**Search over share of Ge replaced by C for a specified lattice parameter a of Ge (diamond)**

The aim is to find the share of Ge replaced by C that brings the lattice parameter a of Ge (diamond) to 3.830 Å, within a tolerance of 0.100 Å. The calculations are carried out with PET-OMAD-S in UPET 0.3.1. The accessible settings are limited to 0, 37.5, 50, 87.5 and 100 %, and the answer is therefore confined to these values.

A first calculation was made at 37.5 %. It gave 4.857 Å. As the value is too high and the direction is not yet known, a second point was calculated at 50 %. The result was 4.564 Å. A linear estimate from the last two results places the target near 81 %. The run at 87.5 %, the closest setting available, gave 3.838 Å. The result agrees with the target of 3.830 Å within the tolerance, so no further runs are needed. The search took three runs.